# Finding the right biaxial strain in the (110) plane for the mean nearest-neighbour distance of Ba2Zr6BCl17 (I4/m)

To find the biaxial strain in the (110) plane at which Ba2Zr6BCl17 (I4/m) has a mean nearest-neighbour distance of 2.5586 Å (within 0.0010 Å), I did a series of PET-MAD-S 1.6 runs with UPET. The set-up only allows runs at -2.4, -1.2, 0, +1.2 and +2.4 %, so I can't check any intermediate values.

At +2.4 %, the starting point, the result was 2.5688 Å.

Because stretching a crystal usually moves its atoms apart, a value that is too high tells you which side of the range to search. I therefore went to +1.2 % and got 2.5636 Å.

Going by a straight line through the two most recent runs, the target should lie near 0.0 %. I used the nearest available setting, 0 %, which gave 2.5583 Å.

That falls within the tolerance, so no further runs were needed.